Here we search among crystals. There are 12 crystals of space group Amm2 to choose from. We want a Young's modulus of 78.5 GPa (within 6.0 GPa). Each calculation uses SevenNet with SevenNet-l3i5+D3(BJ) and covers one candidate. From earlier calculations, we have the following values of volume per atom.

```
candidate     volume per atom (Å³)
ScTaPb2O6                    13.85
Rb2KTa3B2O12                 13.49
SrTi2PbO6                    12.36
RbK2Ta3B2O12                 13.40
In4SbAs2P                    29.33
Ca8Bi3AsO2                   25.19
ScNbPb2O6                    14.05
Al4SbAs2P                    23.69
Ba3HfTi2O9                   13.75
ScVPb2O6                     13.60
AlGaB2N4                      8.24
RbHf2AlS5O                   22.59
```

Here a rule from crystals of space group Amm2 helps. As the volume per atom goes up, the Young's modulus mostly goes down in these crystals. We choose accordingly.

Our first calculation is for RbHf2AlS5O. It gives 87.3 GPa. Above the target, so the next candidate should have a larger volume per atom. Al4SbAs2P, at 23.69 Å³, gives 72.8 GPa. This crystal meets the target, 78.5 GPa, and we stop after two runs.